# Protocol: selecting one of the crystals of space group I-42d that contain sulfur by its Grüneisen parameter

Using VASP with PBEsol, I determine which of 9 crystals of space group I-42d that contain sulfur has a Grüneisen parameter of 0.35, to within 0.02, by calculating one candidate after another. Earlier calculations give the following Debye temperature for the candidates.

| candidate | elastic Debye temperature (K) |
|---|---|
| GeS2 | 241.6 |
| SiS2 | 338.7 |
| GaCuS2 | 368.0 |
| Mg2TeS | 237.9 |
| AlCuS2 | 404.3 |
| InAgS2 | 210.8 |
| AgGaS2 | 260.0 |
| CuInS2 | 284.9 |
| LiGaS2 | 331.4 |

I guide the choice by a trend seen in earlier results for crystals of space group I-42d that contain sulfur: those with a higher Debye temperature mostly have a larger Grüneisen parameter. I begin with SiS2 and obtain a Grüneisen parameter of 0.49. Since the result exceeds the target, I choose CuInS2, with a lower Debye temperature of 284.9 K. It yields 0.84. With CuInS2, the value moved away from the target. This shows that the Debye temperature is not the only thing that counts. I continue. With the result above the target, I go to a lower Debye temperature and calculate InAgS2 (210.8 K). It gives 0.35. The result is close enough to 0.35, so this crystal is my answer.